# Finding a crystal with a given minimum direct gap among crystals that contain arsenic

We look for a crystal with a minimum direct gap of 2.0 eV, within 0.1 eV, among 14 crystals that contain arsenic. Each candidate is calculated separately with HSE06, using VASP. The calculations start from structures that had previously been relaxed with r2SCAN.

The mean atomic mass is already known for each candidate and is listed in the following table.

```
candidate       structure  mean atomic mass (u)
In2AsP                 Pm                  83.9
LiZnAs       half-Heusler                  49.1
In3SbAs2             Imm2                 102.7
La2AsN             P4/nmm                  91.7
Al3InAs4             Amm2                  61.9
GaInAsP              Pmm2                  72.6
AlAs          zinc blende                  51.0
KZn4As3            P4/mmm                  65.7
AlGaIn8As10            Cm                  88.2
AlGa2AsP2           I-4m2                  50.5
ScAsO4               Cmmm                  30.6
Al2GaBiAs2          I-4m2                  80.4
GaIn4Sb3As2            Cm                 104.4
AlAs                 Pa-3                  51.0
```

In earlier results for crystals that contain arsenic, candidates with a higher mean atomic mass have mostly had a smaller minimum direct gap. This is used here to narrow the choice.

We begin with GaInAsP, for which the calculation gives 1.1 eV. Since the last result is too low, AlGa2AsP2 is chosen next for its lower mean atomic mass of 50.5 u. The calculation gives 2.3 eV. The value is above the target. The next candidate therefore has a higher mean atomic mass: Al3InAs4, at 61.9 u, gives 2.0 eV. Al3InAs4 meets the target of 2.0 eV with 2.0 eV, after three runs.